### Selection of a crystal by maximum zone-centre phonon frequency without LO shift from crystals that contain germanium

The aim was to find which of 11 crystals that contain germanium had a maximum zone-centre phonon frequency without LO shift of 516.36 cm⁻¹, within 40.00 cm⁻¹. The maximum zone-centre phonon frequency without LO shift was calculated for one candidate at a time with WC in GPAW.

Each candidate's volume per atom, as obtained in earlier calculations, is given in the following table.

```
candidate         structure  volume per atom (Å³)
NaGeNO                  R3m                17.659
Si3Ge                P2_1/m                20.713
Si5Ge3                 Amm2                21.076
Ge3Te2Se             I4/mmm                24.363
In2Ge          antifluorite                25.782
BaAlGe                P-6m2                27.722
BaGe2PbO6             Fm-3m                11.725
BaGaGeH                P3m1                20.732
TiGeO3     cubic perovskite                11.351
SiGe            zinc blende                21.436
SiGe               wurtzite                21.409
```

Earlier data on crystals that contain germanium linked a larger volume per atom with a lower maximum zone-centre phonon frequency without LO shift in most cases. This relation, limited to crystals that contain germanium, directed the search. The first calculation, for SiGe (wurtzite), returned 406.63 cm⁻¹. Below target, so the search moved to a smaller volume per atom: Si3Ge (20.713 Å³) gave 495.23 cm⁻¹. It matched 516.36 cm⁻¹ within the tolerance, which identified it as the crystal looked for. The search took two runs.